To find a crystal with an ionisation energy of 7.98 eV within 0.20 eV among 9 films that contain silicon, candidates are calculated one after another with PBEsol in SIESTA.

The table below lists the band gap of every candidate, taken from earlier calculations.

```
candidate        crystal structure                    film  band gap (eV)
SrAl2Si2(11-20)              P-3m1                   8.4 Å            0.3
Ba2Si(111)            antifluorite                   9.3 Å            0.6
BaTlSiH(11-20)                P3m1                   9.0 Å            0.5
Si5Ge(010)                    Imm2        11.6 Å, H-capped            0.9
TiSiO4(100)                   Cmmm                   6.3 Å            3.2
ZnSiAsP(11-20)                   –  8 Å, As at the surface            0.3
SiO2(010)                   Pna2_1                  10.6 Å            3.9
Si3C(11-20)                    R3m                   3.4 Å            0.6
Si3GeSn2(100)                 Imm2         4.1 Å, H-capped            1.5
```

Within films that contain silicon, those with a larger band gap have mostly shown a higher ionisation energy in earlier results, and the selection follows this rule. The search opens with SrAl2Si2(11-20), at 3.42 eV. This is too low, so a crystal with a larger band gap is next: TiSiO4(100), with 3.2 eV. It gives 7.85 eV. This is the crystal that matches 7.98 eV, found after two runs.